The goal is the share of C replaced by B at which Hf2TaNbC4 (P2/m) has a lattice parameter c of 5.5528 Å, to within 0.0020 Å. Each run uses PBEsol in VASP 6.6.1. Runs are possible only at 0, 6.25, 12.5 and 25 %.

The first setting tried is 25 %. It yields 5.5883 Å.

The value from the first run is too high. That run used an extreme setting, so every remaining setting lies on one side. We try 6.25 % next and get 5.5538 Å.

That is within the tolerance, so no further run is needed. Total: two runs.